At what share of As replaced by P does the density of AlAs (wurtzite) come to 2.391 g/cm³ within 0.040 g/cm³? I determined this with SevenNet-l3i5 calculations in SevenNet. The available runs cover 0, 12.5, 50, 87.5 and 100 % and nothing in between.

My first calculation is at 50 %. It gives 3.012 g/cm³. Since the result is too high and one point gives no direction, I add a run at 100 %. It gives 2.307 g/cm³. The runs at 50 % and 100 % bracket the target. Next is 87.5 %, between the two: 2.492 g/cm³. No available setting hits the target of 2.391 g/cm³ within the tolerance. It lies between the results of 87.5 % and 100 %, which are next to each other. Of these two, 100 % comes closest, giving 2.307 g/cm³. By a straight line between them, the target would be reached at about 94 %.